# Finding the pressure that gives ScInN2 (R3m) a target lattice parameter c

Target: a lattice parameter c of 16.672 Å ± 0.020 Å for ScInN2 (R3m). The setting varied is pressure, and each run is a PBEsol calculation in VASP. The available settings are limited to 0, 2.5, 5 and 10 GPa.

At 0 GPa, the starting point, the result is 16.883 Å. The value so far is too high. Since pressure usually shortens the lattice parameters, the next run used 2.5 GPa, which gave 16.776 Å. From a linear estimate the target should lie at roughly 4.9 GPa. The run is made at 5 GPa, the closest available setting, and returns 16.675 Å. The value is accepted, being within the tolerance, and the search ends.